The task is to find the thickness of a film with (001) faces that gives CsCl (rock salt) a band gap of 5.845 eV. The result may differ from the target by 0.010 eV. Each run uses HSE06 in Quantum ESPRESSO 7.5. Before these calculations, the structures were relaxed with another method. That method was PBEsol. The only settings that can be computed are 3.4, 6.9, 10.3 and 13.8 Å.

The first setting tried is 10.3 Å. The calculation gives 5.823 eV. This value is too low. One run does not show which way to go. A second run is therefore made at 6.9 Å. It gives 5.777 eV. The last step went the wrong way. The next run is at 13.8 Å, on the other side. It gives 5.847 eV. The result lies within the tolerance. The search took three runs in total.